Screening crystals that contain selenium for a target density

Among 11 crystals that contain selenium, the one with a density of 5.5 g/cm³, within 0.1 g/cm³, was sought by calculating one candidate after another with MACE-MPA-0+D3(BJ) in MACE. Known values of the mean atomic mass for all candidates are collected in the following table.

```
candidate     structure  mean atomic mass (u)
GaIn3Se4             Pm                 91.26
La2SeO6            C2/c                 50.31
PtSnSe2S2          P3m1                 89.31
Mg2TeSe            P3m1                 63.80
GaInTeSe          P-3m1                 97.78
Mg2Hg4Te3Se3       P3m1                122.56
Zn4Se3S              Cc                 66.31
SiSeS              Pban                 46.37
ZrHf4Se10          C2/m                106.33
Al4TeSe2S          P31m                 53.19
Li4Ga3InSe8         R3m                 61.47
```

For crystals that contain selenium, previous results indicate that the density is mostly higher when the mean atomic mass is higher, and the search made use of this. Mg2TeSe is taken first, and its density comes to 3.6 g/cm³. As the result falls short of the target, GaInTeSe, with a higher mean atomic mass of 97.78 u, is calculated next and gives 5.5 g/cm³. This is the crystal that was sought, and the search ends here.